At which strain along [0001] under uniaxial stress does the volume per atom of VMnC2 (P-6m2) reach 8.593 Å³, within 0.006 Å³? This is answered by calculations with MACE-MPA-0 in MACE 0.3.16. Within this protocol, a run can be made at each of -3, -2, -1 and 0 %, and at no setting outside this list.

Run 1 is made at 0 %. It gives 8.666 Å³. Because stretching a crystal usually gives it more volume, a result that is too high tells us which side to search next. The protocol takes -1 % and obtains 8.638 Å³. From the last two results a linear estimate of -2.6 % follows. The nearest available setting to this is -3 %, which gives 8.578 Å³. The target lies between the results at -3 % and -1 %, so the next run is at -2 %, between the two. It gives 8.607 Å³. The target of 8.593 Å³ lies between the results for -3 % and -2 %, which are neighbouring settings, but neither result is within the tolerance. The closest is -2 %, with 8.607 Å³. A straight line between the two results reaches the target at about -2.5 %.